We look for a density of 10.481 g/cm³, within 0.200 g/cm³, among 11 crystals that contain oxygen, calculating one candidate at a time with revTPSS in VASP. The mean atomic mass of every candidate is already known:

```
candidate                  mean atomic mass (u)
Li2NbVO6 (Fm-3m)                             25
Cs2CdSe2O6 (R-3m)                            57
HfSiO4 (I4_1/amd)                            45
BaTiO3 (cubic perovskite)                    47
Ba2TaAlO6 (P4/mmm)                           58
Li2TaVO6 (R-3)                               34
TbO (rock salt)                              87
Cs2TaNbO6 (Fm-3m)                            64
CaFeSO (Cmc2_1)                              36
TiSi2SnO8 (Pmmm)                             29
PbTiO3 (P4mm)                                61
```

Earlier results for crystals that contain oxygen show that those with a higher mean atomic mass mostly have a higher density. We use this to guide the choice.

First comes Cs2CdSe2O6: 5.016 g/cm³. The result is below the target, so we move to a higher mean atomic mass. The crystal TbO, at 87 u, gives 10.398 g/cm³. That matches 10.481 g/cm³ closely enough, and we have found our crystal.